### The formation energy of SiO2 (P6_3/mmc) as the share of Si replaced by Ge is varied

This section finds the share of Si replaced by Ge that gives SiO2 (P6_3/mmc) a formation energy of -2.157 eV/atom, within 0.070 eV/atom. All runs used PBE as implemented in VASP. Only 0, 25, 50, 75 and 100 % are available as settings for the runs.

We started at 25 %. This gives -2.461 eV/atom. The value falls short of the target. A second run at 0 % gives -2.799 eV/atom. A straight line through the last two runs points to about 47 %. The run at 50 %, the nearest setting, gives -2.139 eV/atom. This lies within the tolerance, which ends the search after three runs.